**Finding the biaxial strain in the (001) plane that gives AlGa2SbAs2 (Cm) its wanted volume per atom**

For AlGa2SbAs2 (Cm), we search for the biaxial strain in the (001) plane that yields a volume per atom of 23.48 Å³ within 0.06 Å³, running LDA calculations in CP2K. Runs are available at -2, -1, 0, +1 and +2 % and at no other settings.

The search starts at 0 %, where the result is 24.05 Å³. The current result is too high, and stretching a crystal usually gives it more volume. The next run therefore uses -2 % and yields 23.45 Å³. The value now falls within the tolerance, which ends the search after two runs. The runs, interpolated, give exactly 23.48 Å³ at about -1.90 %.